**Finding the pressure at which Cr2SI2O (Pmm2) reaches a given density**

At which pressure does the density of Cr2SI2O (Pmm2) reach 5.123 g/cm³, within 0.020 g/cm³? r2SCAN+rVV10 calculations in VASP answer this. Calculations are available only at the following settings: 0, 1, 2 and 3 GPa.

The run at 0 GPa comes first and gives 4.841 g/cm³. It is known that pressure raises the density. As the value is too low, the search moves to 1 GPa and obtains 4.993 g/cm³. A straight line through the two latest runs gives about 1.9 GPa. Rounded to the nearest setting, 2 GPa, the run yields 5.114 g/cm³. This is within the tolerance, which ends the search after three runs.

The following table gives every run in order of execution.

| pressure (GPa) | density (g/cm³) |
|---|---|
| 0 | 4.841 |
| 1 | 4.993 |
| 2 | 5.114 |